I sought, among 10 crystals that contain manganese, a crystal with a maximum instantaneous d-shell moment of 3.48 μB within 0.10 μB. The maximum instantaneous d-shell moment was computed with PBEsol+DMFT in w2dynamics, one candidate at a time. Before these calculations, I relaxed the structures with a different method, r2SCAN. The calculations assume a paramagnet at 600 K.

The following table summarises the maximum lasting d-shell moment of each candidate, taken from calculations carried out earlier.

```
candidate   structure  max. lasting moment of a d shell (μB)
MnAlCo2         Pm-3m                                  3.427
Mn4Al5Co       P4/mmm                                  2.563
KMnAgCl6         P312                                  3.237
VMnGaNi         F-43m                                  0.516
MnW3B8             Pm                                  1.189
MnBe3Se4        P-43m                                  4.776
MnCrCo2Ge2      P-3m1                                  3.197
Ti2MnCoSb2        R3m                                  2.115
Mn2AlAgO4       I-42m                                  4.818
SrMnSn         P4/nmm                                  4.698
```

My choice is guided by earlier results for crystals that contain manganese, in which those with a larger maximum lasting d-shell moment mostly also show a larger maximum instantaneous d-shell moment.

The search starts with SrMnSn. Its maximum instantaneous d-shell moment is 4.73 μB. The result is above the target. Moving to a smaller maximum lasting d-shell moment, I took MnCrCo2Ge2, at 3.197 μB, which gives 3.42 μB. This is the crystal I was looking for, so the search ends here, after two runs.